Target: a mean nearest-neighbour distance of 2.4768 Å for SiGe7 (Pmm2), within 0.0010 Å. Setting varied: biaxial strain in the (100) plane. Each run is calculated with GFN1-xTB in tblite. The workflow accepts -1, 0, +1 and +2 % as settings and no others.

At 0 %, the first run yields 2.4912 Å.

The current value is too high. Since stretching a crystal usually moves its atoms apart, the next run uses -1 %, which gives 2.4769 Å. With this result inside the tolerance, the workflow finishes after two runs.